Finding the biaxial strain in the (0001) plane at which Na2MgSn (P6_3/mmc) reaches a given density

Runs with PBEsol in SIESTA 5.4.2 were made to find the biaxial strain in the (0001) plane at which Na2MgSn (P6_3/mmc) had a density of 2.94 g/cm³, within 0.01 g/cm³. The set of settings at which runs could be made was restricted to -3, -1.5, 0, +1.5 and +3 %.

Starting at −3 %, the calculated value was 3.01 g/cm³. The current value was too high, and stretching a crystal usually lowers its density. Accordingly, −1.5 % was chosen as the next setting. Its run gave 2.94 g/cm³. This value was accepted as within the tolerance, which ended the search.